# Share of Sc replaced by Al as a route to a target formation energy in Sc5InN6 (C2/m)

The aim is to find the share of Sc replaced by Al at which Sc5InN6 (C2/m) has a formation energy of −1.1132 eV/atom, within 0.0400 eV/atom. Each run is a PET-MAD-S 1.6 calculation in UPET 0.3.1. The available settings are 0, 40, 60, 80 and 100 %, and no others can be run.

The first setting is 0 %, and it gives −1.8369 eV/atom. The first result, from a setting at the edge of the range, falls short of the target. What is left lies on one side of that setting. The run with 60 % follows, and its result is −1.2566 eV/atom. A straight line through the last two points crosses the target at about 75 %. Of the available settings, 80 % is nearest. It gives −1.2251 eV/atom. The value moved toward the target without reaching it. The next run is further along, at 100 %, and gives −1.1054 eV/atom. This meets the target. At 100 % the value is −1.1054 eV/atom, close enough to −1.1132 eV/atom. It took four runs.